The question is at which biaxial strain in the (0001) plane the in-plane stress of La2O3 (P-3m1) equals -3.8 GPa, to within 0.4 GPa. It is answered by r2SCAN calculations carried out in VASP. Runs are available only at the following settings: -1.6, -0.8, +0.8 and +1.6 %.

At +0.8 %, the calculated value is 1.8 GPa.

Because more stretching needs more tensile stress, and the value obtained so far is too high, the search moves to -1.6 %. This run gives -4.0 GPa.

This value lies within the tolerance around the target of -3.8 GPa, so the search stops here.

An interpolated estimate for reaching exactly -3.8 GPa is -1.517 %.